## Determination of the biaxial strain in the (001) plane at which LiYO2 (P2_1/c) attains a target minimum direct gap

For LiYO2 (P2_1/c), the biaxial strain in the (001) plane giving a minimum direct gap of 5.668 eV, with a tolerance of 0.010 eV, was searched for. The calculations were carried out at the HSE06@PBE level using GPAW. The geometries used were obtained from a preceding relaxation with PBE. Only the settings -2.4, -1.2, 0, +1.2 and +2.4 % can be used for the runs.

The search was started at 0 %. The result was 5.727 eV. The first value lies above the target. To establish which way to proceed, a second run was carried out at -1.2 %. The result was 5.791 eV. According to a straight line through the last two runs, the target lies at about +1.1 %. The closest setting available, +1.2 %, gave 5.661 eV. The target of 5.668 eV is thus met within the tolerance, and the search is ended after three runs.